Which of 10 films with (010) faces that contain phosphorus has a band gap of 0.696 eV, within 0.080 eV? The band gap is calculated with PBE in the unnamed plane-wave code, one candidate at a time. The mean nearest-neighbour distance of each candidate is known from earlier calculations. The values are listed below.

```
candidate           crystal structure    film  mean nearest-neighbour distance (Å)
Al6As5P(010)                       Cm  18.1 Å                                 2.43
Al2Ga2AsP3(010)                    Cm   3.9 Å                                 2.32
Ga3Sb2P(010)                     Imm2  12.7 Å                                 2.49
Ba3P4(010)                       Fdd2  13.8 Å                                 2.65
Al2Ga2InAs2P3(010)                 Cm   4.0 Å                                 2.36
Sr4In2PN(010)                    Amm2   5.9 Å                                 2.77
Ta2AsP(010)                      Imm2   6.8 Å                                 2.52
MgGeP2(010)                    Pna2_1  16.3 Å                                 2.37
GaInAsP(010)                       Cm   4.1 Å                                 2.40
Al2GaAs2P(010)                     Cm  10.0 Å                                 2.40
```

For films with (010) faces that contain phosphorus, a larger mean nearest-neighbour distance mostly goes with a smaller band gap. The search uses this trend to pick candidates.

We start with Al6As5P(010). The calculated band gap is 1.004 eV. The value exceeds the target. A larger mean nearest-neighbour distance is called for. Ta2AsP(010) has 2.52 Å and gives 0.000 eV. A straight line through the last two results puts the target at a mean nearest-neighbour distance of about 2.46 Å. Of the crystals left, Ga3Sb2P(010) comes nearest, with 2.49 Å. It gives 0.241 eV. The target was 0.696 eV. By the data and the search rule, the wanted mean nearest-neighbour distance lies between 2.43 Å and 2.49 Å. None of the remaining candidates lies in this range. The closest was Al6As5P(010), at 1.004 eV. So the search found no crystal.